## Finding the strain along the line at right angles to a shortest lattice vector under uniaxial stress that gives MoS2 (single layer) a chosen minimum direct gap

For MoS2 (single layer), the minimum direct gap is to reach 2.35 eV, within 0.01 eV. The strain along the line at right angles to a shortest lattice vector under uniaxial stress needed for this is found with HSE06@PBE calculations in GPAW 26.7.0. The structures used here come from an earlier relaxation with PBEsol. Runs are available only at -1.6, -0.8, 0, +0.8 and +1.6 %.

The search starts at 0 %. This gives 2.39 eV. The value is too high. The direction is not yet known. A second run at +0.8 % gives 2.35 eV. This meets the target of 2.35 eV within the tolerance. The search is complete.